This entry searches 9 palladium vacancies in crystals that contain silicon for a defect formation energy of 2.725 eV within 0.030 eV, calculating one candidate at a time by PBE in VASP. Earlier calculations give the following values of maximum shift of a host atom for the candidates.

```
candidate,crystal structure,defect,max. shift of a host atom (Å)
PdPt3Si4,Pm,"Pd vacancy, cell of 31 atoms",0.2
PdPt2IrSi4,Pm,"Pd vacancy, +2% biaxial strain in the (001) plane, cell of 31 atoms",0.2
HfPdSi,Pnma,"Pd vacancy, cell of 23 atoms",0.1
Ti2PdIrSi4,Pm,"Pd vacancy, cell of 31 atoms",0.5
Al3Pd4Si,R3,"Pd vacancy (next to 5 Al, 6 Pd and 2 Si), cell of 31 atoms",0.1
PdRuSi4,R-3m,"Pd vacancy, cell of 23 atoms",0.5
PdSi,Pnma,"Pd vacancy, cell of 31 atoms",0.2
Pd5PtSi3,Amm2,"Pd vacancy (site 2 of 3), cell of 35 atoms",0.3
PdPtSi2,P2_1/m,"Pd vacancy, cell of 31 atoms",0.3
```

In earlier results for palladium vacancies in crystals that contain silicon, crystals with a larger maximum shift of a host atom mostly had a lower defect formation energy. I rely on this when picking the next candidate. I start with the Pd vacancy in Ti2PdIrSi4 and obtain 1.282 eV. The value falls short of the target. Next comes the Pd vacancy in HfPdSi, with a smaller maximum shift of a host atom of 0.1 Å, and it gives 2.708 eV. This is the crystal I was looking for.